Screening crystals that contain germanium by minimum direct gap

The search is for a crystal among 14 crystals that contain germanium whose minimum direct gap is 0.56 eV, within 0.02 eV. Candidates are calculated one at a time with LDA in GPAW. The crystal structures had been relaxed beforehand with r2SCAN+rVV10.

The following table gives the known mean atomic mass of every candidate.

```
candidate   structure  mean atomic mass (u)
Ge8Te3Se4S         Pm                 81.99
Ge4TeSe2S          Pm                 76.02
GeSiC2            R3m                 31.18
AlGeTe3         P-31m                 96.48
GeSnSe2            Pm                 87.32
GeSnTeSe       Pmc2_1                 99.48
ScGeBi3S7        P3m1                 80.75
InGeBi3Se7       P3m1                113.93
GaGeBi3Se7       P3m1                110.17
GeSe             Pnma                 75.80
Ge4TeSeS2          Pm                 70.15
Sc2Ge2S5        P-3m1                 43.94
GeSnTeS           R3m                 87.75
ScGeBi3Te7       P3m1                136.48
```

Previous results for crystals that contain germanium show mean atomic mass and minimum direct gap mostly moving in opposite directions, those with a higher mean atomic mass having a smaller minimum direct gap. This guides the selection. First, AlGeTe3 is calculated. Its minimum direct gap comes out as 0.99 eV. Too high a result calls for a higher mean atomic mass. The choice falls on InGeBi3Se7, whose mean atomic mass is 113.93 u, and it gives 0.51 eV. By a linear estimate, a mean atomic mass of about 112.11 u should meet the target. Among the remaining crystals, GaGeBi3Se7 lies nearest with 110.17 u. Its result is 0.44 eV. The value for GaGeBi3Se7 departs from the target, which the rule of thumb did not predict. The mean atomic mass is thus not all that counts, and the search proceeds. To raise the value, a crystal with a lower mean atomic mass is needed. GeSnTeSe, with 99.48 u, gives 0.56 eV. It is thus the crystal that was looked for.